Finding the biaxial strain in the (0001) plane that gives MgZnO2 (R3m) the wanted volume per atom

Using PBE+D3 in VASP, I search for the biaxial strain in the (0001) plane at which the volume per atom of MgZnO2 (R3m) equals 12.108 Å³, within 0.020 Å³. For this question, I am limited to -0.75, 0, +0.75 and +1.5 %.

I start with a run at +0.75 % and obtain 12.214 Å³.

My result is too high at this point. Since stretching a crystal usually gives it more volume, the next setting should be 0 %. It gives 12.098 Å³.

That is close enough to the target of 12.108 Å³, and I stop after two runs.